To find which of 8 crystals of space group P-3m1 that contain tin reaches a basal-plane product of resistivity and mean free path of 10.14 ×10⁻¹⁶ Ω m² (within 0.40 ×10⁻¹⁶ Ω m²), candidates were run one by one with PBEsol in the unnamed plane-wave code.

Known values of the volume per atom, from earlier calculations, are as follows.

| candidate | volume per atom (Å³) |
|---|---|
| In2Au2Sn | 23.19 |
| NiAgSn2 | 19.32 |
| SrSn2Sb2 | 32.42 |
| NiAuSn2 | 19.22 |
| AgSn | 21.42 |
| InAuPd2Sn2 | 19.37 |
| NiCuSn2 | 17.43 |
| Y3Mg2Sn | 25.77 |

For crystals of space group P-3m1 that contain tin, earlier results link a larger volume per atom to a larger basal-plane product of resistivity and mean free path in most cases. The choice of candidates follows that trend.

A first calculation for NiAuSn2 returns 9.09 ×10⁻¹⁶ Ω m².

Next, NiAgSn2, picked for its larger volume per atom of 19.32 Å³ because the last value was too low. It returns 9.33 ×10⁻¹⁶ Ω m².

Too low. Moving to a larger volume per atom, the next candidate is InAuPd2Sn2 (19.37 Å³), which gives 10.05 ×10⁻¹⁶ Ω m².

Target of 10.14 ×10⁻¹⁶ Ω m² met. This crystal is the one the search was after.